**Finding a crystal with a wanted transverse speed of sound among crystals of two elements**

Here we look for a crystal with a transverse speed of sound of 1.822 km/s, within 0.060 km/s, among 9 crystals of two elements. One candidate at a time is calculated with SevenNet-l3i5 using SevenNet 0.13.0.

Here is the mean nearest-neighbour distance of every candidate, taken from earlier calculations:

```
candidate           mean nearest-neighbour distance (Å)
Ru2Re (Cmcm)                                     2.6822
InC (rock salt)                                  2.4210
TiRu (CsCl type)                                 2.6710
TiF2 (fluorite)                                  2.2468
Fe7Ni (Fm-3m)                                    2.5417
NiRu5 (P-3m1)                                    2.6498
MnCu3 (Cu3Au type)                               2.6096
Fe3Si (Pm-3n)                                    2.3127
Cd3Sb2 (Pn-3m)                                   2.9860
```

For crystals of two elements, earlier results show a common pattern: when the mean nearest-neighbour distance is larger, the transverse speed of sound is mostly lower. Let's use that to pick candidates.

1. Starting with Cd3Sb2, the calculation yields 1.087 km/s.
2. Because the result is too low, we choose NiRu5, whose mean nearest-neighbour distance of 2.6498 Å is smaller. Its result is 2.630 km/s.
3. The value lies above the target. A crystal with a larger mean nearest-neighbour distance is therefore next: Ru2Re, whose mean nearest-neighbour distance is 2.6822 Å. It gives 2.520 km/s.

After three runs, it is time to take stock. The rule behind the search, together with the results we have, places the wanted mean nearest-neighbour distance between 2.6822 Å and 2.9860 Å. No candidate that is still untried lies in that range. Of everything computed, Ru2Re came nearest, at 2.520 km/s.